Among 14 crystals of three elements, one with a mean nearest-neighbour distance within 0.050 Å of 1.822 Å is sought. Calculations are performed with PBEsol in GPAW for a single candidate at a time.

The mean atomic mass of each candidate is already known and is listed below.

| candidate | structure | mean atomic mass (u) |
|---|---|---|
| SrNbO3 | cubic perovskite | 45.7 |
| Ca3SbP | Pmm2 | 54.6 |
| Nb5CrGa2 | P-4m2 | 82.0 |
| AgInTe2 | P3m1 | 119.5 |
| Cu2PtRh | P3m1 | 106.3 |
| Y4GaSb | R-3m | 91.2 |
| WSnO5 | I4mm | 54.6 |
| AlCoAu | P3m1 | 94.3 |
| GaInP2 | P3m1 | 61.6 |
| Sb2TeS2 | I4/mmm | 87.0 |
| Zr3Si3N8 | R3 | 33.6 |
| BSbN2 | P3m1 | 40.1 |
| ZnSnO3 | C2/m | 46.4 |
| SnSiO4 | F-43m | 35.1 |

Earlier results for crystals of three elements show that those with a higher mean atomic mass mostly have a larger mean nearest-neighbour distance. This guides the choice of candidates.

GaInP2 is calculated first. Its mean nearest-neighbour distance is 2.423 Å.

This is too high, so a crystal with a lower mean atomic mass is taken next. The choice is Zr3Si3N8, with a mean atomic mass of 33.6 u, and it gives 1.811 Å.

The search among the crystals is therefore complete, with this crystal meeting the target of 1.822 Å.